**Finding the biaxial strain in the plane normal to [111] at which BaTiO3 (cubic perovskite) reaches a target energy above the undeformed crystal**

In this exercise, we look for the biaxial strain in the plane normal to [111] at which BaTiO3 (cubic perovskite) has an energy above the undeformed crystal of 3.4 meV/atom, to within 0.9 meV/atom. The calculations use PBEsol in the unnamed plane-wave code. In this exercise, calculations are limited to +0.5, +1, +1.5, +2 and +2.5 %.

The calculation at +0.5 % comes out at 0.7 meV/atom. So far the value is too low. Since the energy rises as the crystal is deformed further, the next run uses +1.5 %, which gives 6.6 meV/atom. We know the target lies between the results at +0.5 % and +1.5 %. So we calculate at +1 %, between these two, and obtain 2.9 meV/atom. This lies within the tolerance of the target, so no further runs are needed.